Finding the pressure that gives Mg2Pb (antifluorite) the wanted density

We seek the pressure at which Mg2Pb (antifluorite) attains a density of 5.3 g/cm³ to within 0.1 g/cm³, determining it through PBE+SOC calculations in SIESTA. In practice this question can only be addressed at 0, 1.5, 3 and 4.5 GPa, since these are the only settings at which runs are possible.

Starting at 0 GPa, one obtains 5.1 g/cm³. The result so far was too low, and since pressure raises the density, the next run used 3 GPa, which gave 5.5 g/cm³. Linear estimation from the two most recent results places the target near 1.5 GPa. The closest setting on offer is 1.5 GPa, where the result is 5.3 g/cm³. As this result falls within the tolerance around the target of 5.3 g/cm³, the search stopped at this point.